Which thickness of a film with (11-20) faces gives MgZnCdO3 (P3m1) a band gap of 0.81 eV? We accept results within 0.02 eV. The calculations use Quantum ESPRESSO with PBE. The choice is limited to 4.7, 6.3, 7.9 and 9.4 Å. A run at a setting in between is not possible.

At 4.7 Å, the first run gives 1.12 eV.
We started at an extreme setting. The value there is too high. This leaves settings on one side only. Next comes 6.3 Å, with a result of 0.98 eV.
This is closer, but still short of the target. The next run is at 7.9 Å, further on. The result is 0.92 eV.
Still not there. We continue in the same direction to 9.4 Å, which gives 0.81 eV.
This meets the target. At 9.4 Å, the value is 0.81 eV. The search took four runs.